The aim of this search is to find the pressure at which the elastic constant C12 of Si (diamond) reaches 73 GPa, within 2 GPa. The question is answered with PBE calculations in VASP. Runs can be carried out only at 0, 2, 4, 6 and 8 GPa, so the answer has to be found among these settings.

The search begins at 0 GPa, where the result is 57 GPa. The search began at one of the two extreme settings, and the value obtained there was too low. This leaves only the settings on a single side as options, and 4 GPa was run next. It gave 74 GPa. This is close enough to the target to end the search, which took two runs in total. A closer estimate follows from interpolating between the runs, which gives about 3.76 GPa for exactly 73 GPa.